The question considered is which share of As replaced by P brings the band gap of Ca3AsN (Pnma) to 0.90 eV, with a tolerance of 0.02 eV. It is answered by PBEsol calculations in ABINIT 10.8.3. The search is restricted to the computed settings, namely 0, 25, 50, 75 and 100 %.

A first calculation at 50 % gives 1.00 eV.

As the result exceeds the target and its dependence is not yet known, a further run is made at 75 %. It gives 1.07 eV.

A straight line through the last two runs reaches the target at about 14 %. The nearest available setting is 25 %, which gives 0.90 eV.

With this result the target of 0.90 eV is met within the tolerance, and the search ends.